Selection of a crystal with a required band gap from crystals that contain gallium

The aim is to identify, among 13 crystals that contain gallium, one whose band gap equals 0.932 eV within 0.100 eV. Each candidate is calculated separately in SIESTA using AM05. The calculations start from structures that had already been relaxed at the PBEsol level. The following table lists the candidates together with their mean atomic mass, which is already known.

```
candidate,structure,mean atomic mass (u)
Ga3AlN4,P3m1,36.52
GaSe,I4/mcm,74.35
GaInSbAs,P3m1,95.31
BaAlGaCl2O3,P-62c,44.12
YSc6Ga3N10,Pm,35.39
NaLiGa8,C2/m,58.77
AlGa3Sb4,Cc,90.40
GaAlP2,P3m1,39.66
Ga6Sb5As,P3m1,91.84
AlGaO3,R32,28.94
AlGaIn3P5,Cm,59.60
Ga6Sb3AsP2,Pm,76.71
GaAlAs2,F-43m,61.64
```

Among crystals that contain gallium, earlier results indicate that a higher mean atomic mass mostly goes with a smaller band gap. The choice of candidates follows this trend.

1. For the first candidate, AlGa3Sb4, the calculation yields 0.361 eV.
2. Too low. The search turns to Ga6Sb3AsP2, whose mean atomic mass of 76.71 u is lower, and finds 0.000 eV.
3. The result for Ga6Sb3AsP2 runs against the expected trend, moving away from the target. The mean atomic mass therefore offers only partial guidance, and the search continues. With the value too low, AlGaIn3P5 is chosen next for its lower mean atomic mass of 59.60 u. The calculation returns 1.317 eV.
4. A linear estimate from the two most recent results places the target near a mean atomic mass of 64.60 u. The closest remaining candidate is GaAlAs2 (61.64 u), which yields 0.913 eV.

This is close enough to the target of 0.932 eV, and the search concludes with this crystal after four runs.